Worked example: searching crystals of space group Imm2 for a given band gap

Suppose a band gap of 5.011 eV is required, within 0.090 eV. Which of 12 crystals of space group Imm2 provides it? We calculate candidates one at a time, using VASP with mBJ. All geometries come from an earlier relaxation with r2SCAN.

For every candidate, the mean atomic mass is known in advance:

| candidate | mean atomic mass (u) |
|---|---|
| Cd2PbTe2Se | 127.70 |
| Zn7SeS6 | 52.07 |
| Zn2PbTe2Se | 112.02 |
| ZnCd2SeS2 | 72.22 |
| MgCd2SeS2 | 65.37 |
| Na2Bi2S3O | 72.01 |
| Mg5Hg2Te6Se | 97.66 |
| LaYAl2O6 | 37.78 |
| MgZnW2N4 | 64.17 |
| Al2InAs3 | 65.59 |
| Si2SnPbO8 | 42.51 |
| Lu4Cu4Se7S | 96.18 |

For crystals of space group Imm2, a higher mean atomic mass mostly goes with a smaller band gap, as earlier results show. We use this to choose.

1. We begin with Mg5Hg2Te6Se and obtain 1.932 eV.
2. As the value falls short of the target, the next candidate should have a lower mean atomic mass. This is LaYAl2O6, at 37.78 u, which gives 4.963 eV.

This is the crystal we were looking for, so the search ends.